A mean nearest-neighbour distance to order: choosing from crystals that contain tantalum

Using rev-vdW-DF2 in Quantum ESPRESSO 7.5, I searched 8 crystals that contain tantalum for a mean nearest-neighbour distance of 2.61 Å, within 0.01 Å, one calculation at a time.

The table gives the mean atomic mass of each candidate, which I knew beforehand:

| candidate | structure | mean atomic mass (u) |
|---|---|---|
| TaCrSe2S2 | P3m1 | 75.83 |
| Ta2Si4Ge3C3 | P3m1 | 60.68 |
| Ta3MoTe2Se6 | Pmm2 | 113.99 |
| TaWTeS3 | P3m1 | 98.09 |
| TaPtTe5 | Cmcm | 144.86 |
| TaNb3S8 | Imm2 | 59.68 |
| TaSe2 | CdI2 type | 112.96 |
| Ta2Te | P4/nmm | 163.17 |

Among crystals that contain tantalum, earlier results suggest that a higher mean atomic mass mostly goes with a larger mean nearest-neighbour distance. That gave me a way to choose.

I started with TaWTeS3, which gives 2.50 Å. The result is below the target, so I picked Ta3MoTe2Se6, whose mean atomic mass is higher at 113.99 u. It gives 2.61 Å. This crystal fits the target of 2.61 Å, and I stopped there after two runs.